# Screening crystals of four elements for one particular mean nearest-neighbour distance

Here are 9 crystals of four elements. We want one whose mean nearest-neighbour distance comes to 1.20 Å, within 0.05 Å. Candidates are calculated one after another with rVV10 in the unnamed code.

For every candidate, the mean atomic mass is already known:

```
candidate   structure  mean atomic mass (u)
TeH4CN2      P2_12_12                 21.46
MoSnSeS3           Pm                 64.97
NbMoSe2S2          Pm                 68.49
ScPbSbBr2       P-6m2                106.74
TiCdSnTe4         R3m                112.77
TaNiTe2Se2      P-6m2                108.80
HfTiGe2Te8         Cm                116.03
WPbSe2S2           Cm                102.18
InB2SbN2           Cm                 47.70
```

Earlier results for crystals of four elements show a pattern. Those with a higher mean atomic mass mostly have a larger mean nearest-neighbour distance. That helps steer the search.

The search opens with InB2SbN2. Its mean nearest-neighbour distance is 1.64 Å.

That is too high, so the next candidate should have a lower mean atomic mass. The choice is TeH4CN2, whose mean atomic mass is 21.46 u. It gives 1.20 Å.

This crystal matches 1.20 Å closely enough. The search is over.